The question is which of 11 crystals that contain lithium has an effective hole mass of 1.350 mₑ, within 0.050 mₑ. We calculate the effective hole mass one candidate at a time with r2SCAN+D3(BJ)-ATM in the unnamed code. From earlier calculations, the candidates have the following values of band gap:

| candidate | structure | band gap (eV) |
|---|---|---|
| Li2In2SeS3 | C2 | 2.534 |
| LiNbS3 | R3c | 1.034 |
| Li3Al2GaO6 | C2/m | 6.238 |
| LiGaSe2 | I-42d | 2.762 |
| LiScO2 | P6_3/mmc | 4.381 |
| LiSiNO | Pca2_1 | 6.261 |
| Na3LiH4 | Pm-3m | 4.149 |
| LiAg3O2 | R-3m | 1.176 |
| LiAuO | I4/mmm | 1.313 |
| KLiNb2O6 | R3m | 2.991 |
| LiTaTeO6 | Imma | 3.089 |

Earlier work on crystals that contain lithium gives a useful rule of thumb: larger band gap, mostly larger effective hole mass. That is what steers the next pick.

First up is LiGaSe2, with an effective hole mass of 0.485 mₑ. The result is below target, so a larger band gap is called for. Li3Al2GaO6 has 6.238 eV and comes out at 1.335 mₑ. That matches the target of 1.350 mₑ, and the search ends with this crystal.